# Finding the strain along [1-100] under uniaxial stress that gives SiC (P6_3mc) the wanted transverse strain

At which strain along [1-100] under uniaxial stress does the transverse strain of SiC (P6_3mc) reach −0.19 %, within 0.02 %? We answer this with Tersoff calculations in LAMMPS 22 Jul 2025. We can run the calculations only at -1.6, -0.8, +0.8 and +1.6 %.

Starting at −0.8 %, we obtain 0.11 %. With the value too high, we turn to +0.8 %, because a crystal that is stretched in one direction usually shrinks across it. This run gives −0.10 %. The linear estimate from the last two runs points to about +1.49 %, so we run the nearest setting, +1.6 %, and get −0.19 %. That is within the tolerance, so no further runs are needed.